We vary the share of Ta replaced by Nb for Ta2O5 (Pbam). The goal is a lattice parameter c of 3.544 Å, within 0.001 Å. The calculations use PBEsol in VASP. The calculations can be done only at 0, 25, 50, 75 and 100 %.

The first setting tried is 50 %. It yields 3.559 Å. This value is too high. One run does not show which way to go. So we make a second run at 25 %. It gives 3.566 Å. The result moved away from the target. We therefore try 75 %, in the other direction. The result is 3.551 Å. The last two runs give a linear estimate of about 98 %. The nearest available setting is 100 %. There we get 3.544 Å. This value is close enough to the target. No further runs are needed.